**Matching a chosen ionisation energy within a set of films with (11-20) faces that contain arsenic**

We calculate the ionisation energy of 13 films with (11-20) faces that contain arsenic with PBE in VASP, one candidate at a time, until one comes within 0.1 eV of 4.7 eV.

Earlier calculations give the mean nearest-neighbour distance of all candidates, collected in the following table.

\begin{tabular}{lrrr}
\hline
candidate & crystal structure & film & mean nearest-neighbour distance (Å) \\
\hline
AlGa4As5(11-20) & R3m & 4.1 Å & 2.43 \\
Cd2Si2BiAs3(11-20) & – & 8 Å, Bi at the surface & 2.46 \\
GaInBiAs(11-20) & R3m & 6.7 Å & 2.61 \\
GaIn4Sb3As2(11-20) & R3m & 9.0 Å & 2.70 \\
AlIn2Sb2As(11-20) & P3m1 & 9.0 Å & 2.68 \\
AlIn4As4P(11-20) & R3m & 8.6 Å & 2.57 \\
Al2GaAsP2(11-20) & P3m1 & 7.9 Å & 2.37 \\
Al5AsP4(11-20) & R3m & 3.9 Å & 2.32 \\
RbAsF6(11-20) & R-3 & 3.9 Å & 1.92 \\
CdHgAsI(11-20) & R3m & 4.6 Å & 2.60 \\
In5As2P2N(11-20) & R3m & 6.2 Å & 2.46 \\
Al2SbAs(11-20) & P3m1 & 6.3 Å & 2.52 \\
Al4GaAs5(11-20) & R3m & 4.1 Å & 2.42 \\
\hline
\end{tabular}

In earlier results for films with (11-20) faces that contain arsenic, the ionisation energy was mostly lower where the mean nearest-neighbour distance was larger. We use that to pick the next candidate.

1. We start with In5As2P2N(11-20), which gives 4.9 eV.
2. We need to come down, so we try Al2SbAs(11-20), whose mean nearest-neighbour distance of 2.52 Å is larger. The calculation gives 5.1 eV.
3. The rule of thumb did not hold for Al2SbAs(11-20), whose result moved away from the target. So mean nearest-neighbour distance alone does not decide it. We need to come down, so we try CdHgAsI(11-20), whose mean nearest-neighbour distance of 2.60 Å is larger. The calculation gives 5.5 eV.
4. This did not go as the rule of thumb suggested: CdHgAsI(11-20) took us further from the target, so there is more to it than the mean nearest-neighbour distance. We need to come down, so we try GaIn4Sb3As2(11-20), whose mean nearest-neighbour distance of 2.70 Å is larger. The calculation gives 4.7 eV.

The result lies within the tolerance, which makes this crystal the answer.